## Band gap across crystals of space group Pmm2 that contain oxygen: search for a target value

Sought here is a crystal among 10 crystals of space group Pmm2 that contain oxygen with a band gap of 2.589 eV, within 0.040 eV. Values come from PBEsol+U in SIESTA, one candidate at a time. All crystal structures had been relaxed with PBEsol before these calculations. Each candidate's mean atomic mass is known in advance and listed below.

```json
[
  {"candidate": "TiSnPb2O6", "mean atomic mass (u)": 68},
  {"candidate": "BaCaTi2O6", "mean atomic mass (u)": 37},
  {"candidate": "Ba2HfTiO6", "mean atomic mass (u)": 60},
  {"candidate": "ZrTiPb2O6", "mean atomic mass (u)": 65},
  {"candidate": "HfSnPb2O6", "mean atomic mass (u)": 81},
  {"candidate": "KTi2BiO6", "mean atomic mass (u)": 44},
  {"candidate": "KScTi2O6", "mean atomic mass (u)": 28},
  {"candidate": "HfTiPb2O6", "mean atomic mass (u)": 74},
  {"candidate": "ZrSnPb2O6", "mean atomic mass (u)": 72},
  {"candidate": "HfTiSn2O6", "mean atomic mass (u)": 56}
]
```

Among crystals of space group Pmm2 that contain oxygen, earlier results show that a higher mean atomic mass mostly goes with a smaller band gap, and the choice follows this.

First up: HfSnPb2O6, with a band gap of 2.239 eV.

With the value too low, ZrSnPb2O6 is tried next for its lower mean atomic mass of 72 u. Result: 2.184 eV.

The result for ZrSnPb2O6 moved away from the target, against the rule of thumb, so mean atomic mass is not all that counts. The search goes on. With the value too low, Ba2HfTiO6 is tried next for its lower mean atomic mass of 60 u. Result: 2.610 eV.

This crystal is the one sought, matching 2.589 eV. The search ends after three runs.